# Finding a crystal with a wanted Young's modulus among crystals that contain zirconium

This search goes through 13 crystals that contain zirconium to find one with a Young's modulus of 279 GPa, within 10 GPa. The Young's modulus is calculated with PET-OMAD-S in UPET, one candidate at a time.

Here is the formation energy of every candidate, taken from earlier calculations:

| candidate | formation energy (eV/atom) |
|---|---|
| Zr2Hf2Ti3N7 (R3m) | −1.927 |
| ZrZnCu2Se4 (I-4) | −0.593 |
| ZrTa4C5 (Immm) | −0.767 |
| ZrTaWMoSi8 (P2) | −0.501 |
| Zr2Al3Ga3 (I-4m2) | −0.526 |
| Zr3TiH8 (I4/mmm) | −0.644 |
| ZrTi2VN2 (Amm2) | −1.303 |
| Zr5HfCN5 (P3m1) | −1.828 |
| Zr5Hf (P6/mmm) | −0.018 |
| ZrHfSi2 (P2_1/c) | −0.964 |
| ZrTa2N3 (P-62m) | −1.436 |
| ZrTiN (Cmmm) | −1.449 |
| Zr2Hf3N5 (Immm) | −1.959 |

Earlier results for crystals that contain zirconium show that those with a higher formation energy mostly have a lower Young's modulus. We can use this to guide the choice.

To start, we calculate ZrTa4C5 and obtain 395 GPa. The value lies above the target. A crystal with a higher formation energy is therefore next: Zr5Hf, whose formation energy is −0.018 eV/atom. It gives 98 GPa. Using a straight line through the two latest results, the estimate is a formation energy of about −0.474 eV/atom. Of the candidates left, ZrTaWMoSi8 (−0.501 eV/atom) is closest, and its result is 276 GPa. This is the crystal we were looking for, so the search is finished.